This entry searches for the strain along [110] under uniaxial stress at which Al2GaInSb4 (P-4m2) has a transverse strain of 0.29 %, within 0.06 %. All runs use PBE in VASP 6.6.1. Runs are available only at -2, -1, +1 and +2 %.

The search starts at +2 %. The result is -0.62 %. So far the value is too low. The search moves to +1 % because a crystal that is stretched in one direction usually shrinks across it. Result: -0.31 %. The last two runs, joined by a straight line, point to about -0.9 %. The closest available setting is -1 %, which gives 0.32 %. That is close enough to 0.29 %. Search done after three runs.